We look for the share of Zn replaced by Mg that brings the mean nearest-neighbour distance of Zn3CdO4 (Pm) to 1.9920 Å. A deviation of 0.0008 Å is allowed. The method is PBEsol, in SIESTA. The choice of setting is limited to 0, 33.3, 66.7 and 100 %.

We begin at 0 % and get 1.9865 Å.

Run one used an end setting and came out too low. That leaves settings on one side only. Next is 33.3 %, which gives 1.9917 Å.

This is within the tolerance of the target value. We stop here after two runs.